Using PBEsol in VASP, we searched for the pressure at which the product of resistivity and mean free path of MoP (WC type) equalled 10.94 ×10⁻¹⁶ Ω m² within 0.02 ×10⁻¹⁶ Ω m². Calculations were limited to the settings 0, 4, 8 and 16 GPa.

A first run was made at 16 GPa. It gave 10.60 ×10⁻¹⁶ Ω m². With the first run at the end of the available range and its result too low, every remaining candidate lay on one side. We took 4 GPa next and obtained 10.94 ×10⁻¹⁶ Ω m². This fell within the tolerance, so the search was complete after two runs.